The aim is to determine the pressure at which the volume per atom of Mo (bcc) reaches 15.288 Å³ to within 0.030 Å³. The question is addressed through calculations with PBE in CP2K. Runs were possible at 0, 3, 6, 9 and 12 GPa only, and the discussion below is confined to these settings.

At 0 GPa, the initial calculation yields a value of 15.772 Å³.
At 6 GPa, the calculation gives 15.434 Å³. This setting was selected because the preceding value was too high and because pressure lowers the volume per atom.
The straight line defined by the last two results crosses the target at roughly 8.6 GPa. The run at 9 GPa, the nearest setting, gives 15.279 Å³.
The result agrees with the target of 15.288 Å³ to within the tolerance, so no further runs are required.